Electron affinity of Hf3TiSe7S (single layer) and the biaxial strain in its plane required for a given value

The task is to find the biaxial strain in its plane at which Hf3TiSe7S (single layer) has an electron affinity of 5.558 eV, to within 0.004 eV. The answer is sought through LDA calculations in GPAW. All structures used here had first been relaxed with PBEsol. The available runs are limited to the settings 0, +1, +2 and +4 %.

The search begins at 0 %, which gives 5.505 eV. The search began at the end of the range. That first value was too low. So the remaining settings all lie on one side. Next comes +2 %, which gives 5.559 eV. The result meets the target within the tolerance, and the search stops here, after two runs. By interpolation between runs, the setting for exactly 5.558 eV is roughly +1.96 %.